### Search among crystals of space group P6_3/mmc for a wanted density

Among 8 crystals of space group P6_3/mmc, we looked for a crystal with a density of 15.59 g/cm³, within 0.50 g/cm³. Each candidate was calculated separately with PET-MAD-S 1.6 in UPET. Before the search, the mean atomic mass of every candidate was already known. The values are listed here.

| candidate | mean atomic mass (u) |
|---|---|
| HfOs2 | 186.32 |
| Nb3C2 | 60.55 |
| ZrOs2 | 157.23 |
| LiCu2Sn | 63.19 |
| ZrHfN2 | 74.43 |
| PtIr3 | 192.94 |
| NaAuSe | 99.64 |
| BaCuSb | 107.55 |

Earlier results for crystals of space group P6_3/mmc showed that those with a higher mean atomic mass mostly had a higher density, and this guided the choice of candidates.

We started with Nb3C2, which gave 7.46 g/cm³. The value fell short of the target, so the search turned to a crystal with a higher mean atomic mass, BaCuSb at 107.55 u. The result was 6.11 g/cm³. Against expectation from the rule of thumb, the value for BaCuSb moved away from the target, so other factors besides mean atomic mass played a part. The search was continued. Since the value was too low, the next candidate had a higher mean atomic mass. This was HfOs2, with a mean atomic mass of 186.32 u, and it gave 18.78 g/cm³. The last two results, joined by a straight line, suggested a mean atomic mass of about 166.49 u. The next run was therefore for ZrOs2, at 157.23 u, and gave 15.58 g/cm³. That result matched 15.59 g/cm³ within the tolerance, so the search stopped after four runs.